## Band gap of CaTiSiO5 (C2/c) as a function of biaxial strain in the (100) plane

At which biaxial strain in the (100) plane does CaTiSiO5 (C2/c) reach a band gap of 2.743 eV, to within 0.010 eV? This is settled by PBEsol calculations run in VASP 6.6.1. We can run at 0, +1.5, +3 and +4.5 %, with nothing in between.

A first run is made at 0 % and gives 3.036 eV. With the starting run at the edge of the range and its value too high, all remaining candidates lie on one side. Result for +1.5 %: 2.943 eV. Drawing a straight line through the two latest results puts the target at about +4.7 %, so +4.5 % is used as the nearest available setting. Result: 2.748 eV. That is within tolerance, so the search stops here.